To find which of 10 crystals that contain bromine has a minimum direct gap of 3.5 eV within 0.1 eV, I calculated the candidates one by one using GPAW at the MS2 level. I took the structures from an earlier relaxation with r2SCAN.

The mean atomic mass of each candidate is already known and is listed below.

| candidate | structure | mean atomic mass (u) |
|---|---|---|
| Ag3SBr | Fmm2 | 87 |
| Li3YBr6 | Fm-3m | 59 |
| Cs2SnI4BrCl | I4mm | 112 |
| Na3YBr6 | Fm-3m | 64 |
| CsPbIBr2 | Amm2 | 125 |
| Ag3SBr | R3 | 87 |
| Na3ScBr4F2 | I4/mmm | 47 |
| Ag3SBr | R32 | 87 |
| YAg3Br6 | Fm-3m | 89 |
| CsGeIBr2 | Amm2 | 98 |

For crystals that contain bromine, earlier results indicate that the minimum direct gap is mostly smaller where the mean atomic mass is higher. I chose the candidates accordingly. A first calculation for Cs2SnI4BrCl gave 0.9 eV. With the result too low, a lower mean atomic mass was called for, and Li3YBr6 (59 u) came next, giving 3.5 eV. With this result inside the tolerance, this crystal is the one sought, found after two runs.